Which share of Zr replaced by Hf brings the mean nearest-neighbour distance of Zr2Si2SeS (P4mm) to a set value

The task is to find the share of Zr replaced by Hf at which the mean nearest-neighbour distance of Zr2Si2SeS (P4mm) reaches 2.641 Å, within 0.001 Å. We answer it with r2SCAN calculations in the unnamed plane-wave code. Calculations are available only at 0, 25, 50, 75 and 100 %, so the answer has to be chosen from among these settings.

At 100 %, the first run gives a value of 2.622 Å. We started at one end of the available settings, and the value there is too low. Only the settings on the opposite side can help, so the next run uses 50 % and yields 2.629 Å. The direction was right, but the step was too small. Going on to 25 % yields 2.635 Å. The last step went the right way but not far enough, so the next run is at 0 %, further on. It gives 2.642 Å. This is within the tolerance, so the search ends here after four runs.